Finding a crystal with a wanted formation energy among crystals of space group C2 that contain chlorine

Among 10 crystals of space group C2 that contain chlorine, I looked for one with a formation energy of −1.4069 eV/atom, within 0.0300 eV/atom, calculating the formation energy with PBE+D3(BJ) in VASP for one candidate at a time.

From earlier calculations, the volume per atom of every candidate is already known. The values are as follows.

```
candidate   volume per atom (Å³)
TaNbCl8                     24.5
TiBr3Cl                     28.1
LuYCl6                      29.1
NiRhCl6                     21.2
TiCdCl6                     25.5
Zn2GeP2Cl2                  22.2
AlGaCl6                     22.8
NiOsCl6                     22.1
NiIrCl6                     21.6
NiRuCl6                     21.7
```

Among crystals of space group C2 that contain chlorine, a larger volume per atom has mostly gone together with a lower formation energy in earlier results, and this guided the search.

I began with NiOsCl6, whose formation energy came out as −0.5897 eV/atom. To bring the value down, the next crystal needed a larger volume per atom. I took TiCdCl6, with 25.5 Å³, and the result was −1.4439 eV/atom. On a straight line through the two latest results, the target corresponds to a volume per atom of about 25.4 Å³. Among the remaining crystals, TaNbCl8 is closest at 24.5 Å³. It gave −1.4015 eV/atom. This crystal is therefore the one sought, found after three runs.